# Screening crystals that contain oxygen for a target density

Calculations with r2SCAN in the unnamed code, done for one candidate at a time, are used to find which of 12 crystals that contain oxygen has a density of 6.22 g/cm³, within 0.10 g/cm³.

The mean atomic mass, already known, is listed for each candidate below.

| candidate | mean atomic mass (u) |
|---|---|
| TiSnO3 (cubic perovskite) | 42.9 |
| Sc2TaNbO8 (Cmmm) | 41.0 |
| Al2CoO4 (spinel) | 25.3 |
| ReMoO6 (P2/m) | 47.3 |
| BiVO4 (I4_1/amd) | 54.0 |
| Mg5Sn2O7 (C2/m) | 33.6 |
| Si6GeSnO16 (C2) | 25.7 |
| In3Ag5O4 (C2/m) | 79.0 |
| IrWO4 (P-42_1m) | 73.3 |
| Sn2CO6 (C2) | 38.4 |
| CaMgSn2O6 (R3) | 39.8 |
| YGaO3 (R-3c) | 41.3 |

Since earlier results for crystals that contain oxygen show a higher density mostly where the mean atomic mass is higher, the candidates are chosen with this in mind.

1. Starting with IrWO4, the calculation gives 11.00 g/cm³.
2. Too high. Moving to a lower mean atomic mass, the next choice is Mg5Sn2O7 (33.6 u), which yields 4.50 g/cm³.
3. A straight line through the last two results puts the target at a mean atomic mass of about 44.1 u. Of the candidates left, TiSnO3 comes nearest (42.9 u), and it gives 5.94 g/cm³.
4. According to a straight line through the last two results, the target corresponds to a mean atomic mass near 44.7 u. ReMoO6, whose mean atomic mass of 47.3 u is closest among those left, yields 5.36 g/cm³.
5. The result for ReMoO6 moved away from the target, against the rule of thumb, so the mean atomic mass is not all that counts. The search continues. Since the result is too low, the next candidate has a higher mean atomic mass. BiVO4, with 54.0 u, gives 6.26 g/cm³.

This is the crystal that was looked for, and the search ends here.